Reaching a target volume per atom in Li2NbSbO6 (R-3) by adjusting the strain along [0001] under uniaxial stress

We seek the strain along [0001] under uniaxial stress at which Li2NbSbO6 (R-3) has a volume per atom of 11.070 Å³, to within 0.006 Å³. The answer comes from MACE-MPA-0 calculations run in MACE 0.3.16. Calculations are available only at -0.75, 0, +0.75 and +1.5 %.

At -0.75 %, the first calculation gives 10.959 Å³. The value so far is too low. It is known that stretching a crystal usually gives it more volume. The next run therefore uses +0.75 %, which gives 11.033 Å³. A straight line through the last two runs reaches the target at about +1.50 %. The nearest available setting is +1.5 %, which gives 11.070 Å³. The target of 11.070 Å³ is thus met within the tolerance. The search ends after three runs.